**Matching the density of CoNiSb6 (C2/m) to a target by changing the biaxial strain in the (001) plane**

At which biaxial strain in the (001) plane does the density of CoNiSb6 (C2/m) reach 7.20 g/cm³, within 0.02 g/cm³? We answer this with PBE calculations in VASP. Runs are possible only at -2, -1, 0, +1 and +2 %.

A first calculation at 0 % yields 7.28 g/cm³.

The last result is too high, and stretching a crystal usually lowers its density. The next setting is +1 %. It yields 7.19 g/cm³. The result meets the target of 7.20 g/cm³ within the tolerance. The search ends after two runs.